Among 15 crystals that contain titanium, we look for a maximum zone-centre phonon frequency without LO shift of 535.67 cm⁻¹. A deviation of up to 10.00 cm⁻¹ is accepted. Candidates are calculated one by one with PBE+D3(BJ), using GPAW.

Here is the mean nearest-neighbour distance for each candidate, taken from earlier calculations.

```
candidate          mean nearest-neighbour distance (Å)
TiBrN (Pmmn)                                     2.200
TiS3 (P2_1/m)                                    2.255
TiTe2 (CdI2 type)                                2.744
HfTiS4 (P-3m1)                                   2.481
TiSe2 (CdI2 type)                                2.541
TiSnSe4 (P3m1)                                   2.634
TiPbBr6 (R3)                                     2.582
TiPbCl6 (R3)                                     2.416
TiPtS4 (P2/m)                                    2.409
TiSnSe2S2 (P2/m)                                 2.526
ZrTiCl8 (P2)                                     2.325
TiPbI6 (R3)                                      2.814
Ti2SeS3 (P3m1)                                   2.431
ZrTiSe2S2 (P3m1)                                 2.527
TiPBr (P3m1)                                     2.485
```

Earlier results for crystals that contain titanium give a useful rule. A larger mean nearest-neighbour distance mostly comes with a lower maximum zone-centre phonon frequency without LO shift. So the mean nearest-neighbour distance guides the choice. We start with TiPtS4. The result is 341.98 cm⁻¹. Too low. We move to a smaller mean nearest-neighbour distance and pick TiBrN, whose mean nearest-neighbour distance is 2.200 Å. This gives 645.45 cm⁻¹. A straight line through the last two results reaches the target at a mean nearest-neighbour distance near 2.276 Å. The closest candidate still left is TiS3 (2.255 Å), which gives 533.94 cm⁻¹. That matches the target. The search stops here.